# Tuning the pressure to reach a chosen volume per atom in Fe4Co3Rh (P4/mmm)

Take Fe4Co3Rh (P4/mmm). We change its pressure until the volume per atom is 11.75 Å³, within 0.02 Å³. The calculations are MACE-MPA-0, done in MACE. Nothing between the listed points is computed. The available settings are 0, 3, 6 and 9 GPa.

At 0 GPa, the first run gives 12.22 Å³. The value came out too high. What we know is that pressure lowers the volume per atom. So 6 GPa is the sensible next step. It gives 11.89 Å³. Use the last two points for a linear estimate. That gives about 8.5 GPa. The available setting nearest to it is 9 GPa, with 11.74 Å³. That result falls inside the tolerance. The search ends here, with three runs in total.